Determination of the strain along [1-100] under uniaxial stress that yields a prescribed volume per atom in Y2ScGaN4 (R-3m)

A sequence of runs with r2SCAN in VASP is carried out to identify the strain along [1-100] under uniaxial stress at which the volume per atom of Y2ScGaN4 (R-3m) equals 12.508 Å³ within 0.006 Å³. The settings considered here are restricted to -4.5, -3, -1.5 and 0 %.

A first calculation at -4.5 % gives 12.388 Å³. It is known that stretching a crystal usually gives it more volume. With the current value too low, the calculation was therefore repeated at -3 %, which yielded 12.437 Å³. A straight line through the last two runs reaches the target at about -0.8 %. The nearest available setting, -1.5 %, gives 12.461 Å³.

Since the target was approached but not reached, the setting is moved further, to 0 %, resulting in 12.510 Å³. The target is thus reached within the tolerance, and the search was completed after four runs. Exactly 12.508 Å³ is estimated, by interpolation between the runs, to lie at about -0.06 %.